Which of 9 point defects in crystals that contain zirconium has a gap between filled and empty levels of 4.95 eV, within 0.20 eV? I calculate the gap between filled and empty levels with r2SCAN+rVV10 in the unnamed code, one candidate at a time. The distance to the site's neighbours of each candidate is known from earlier calculations and is listed below.

```json
[
  {"candidate": "ZrTiO4", "crystal structure": "P2/c", "defect": "V-doped, cell of 36 atoms", "mean distance to neighbours (Å)": 1.9648},
  {"candidate": "ZrHf3S8", "crystal structure": "P-3m1", "defect": "Y-doped, cell of 36 atoms", "mean distance to neighbours (Å)": 2.6827},
  {"candidate": "Ba2ZrO4", "crystal structure": "I4/mmm", "defect": "S-doped, cell of 35 atoms", "mean distance to neighbours (Å)": 2.4604},
  {"candidate": "BaZrO3", "crystal structure": "cubic perovskite", "defect": "Hf-doped, cell of 40 atoms", "mean distance to neighbours (Å)": 2.0859},
  {"candidate": "Zr3Ni3Sb4", "crystal structure": "I-43d", "defect": "Pt-doped, cell of 40 atoms", "mean distance to neighbours (Å)": 2.7418},
  {"candidate": "ZrHf3O8", "crystal structure": "P-4m2", "defect": "16.7% Si", "mean distance to neighbours (Å)": 1.6677},
  {"candidate": "ZrPI", "crystal structure": "–", "defect": "25% Te, sheet", "mean distance to neighbours (Å)": 2.9810},
  {"candidate": "ZrPtSn", "crystal structure": "half-Heusler", "defect": "Pb-doped, cell of 48 atoms", "mean distance to neighbours (Å)": 2.8041},
  {"candidate": "ZrPtTeS3", "crystal structure": "P3m1", "defect": "3.7% As", "mean distance to neighbours (Å)": 2.5016}
]
```

Earlier results for point defects in crystals that contain zirconium show that those with a larger distance to the site's neighbours mostly have a smaller value of gap between filled and empty levels. I use this to choose the next candidate. The search begins with ZrPI with 25% Te. Its gap between filled and empty levels is 0.00 eV. Too low, so I move to a smaller distance to the site's neighbours and pick V-doped ZrTiO4 (1.9648 Å). The result is 1.14 eV. The result is below the target. Next is ZrHf3O8 with 16.7% Si, with a smaller distance to the site's neighbours of 1.6677 Å, which gives 4.87 eV. This crystal meets the target, and I end the search.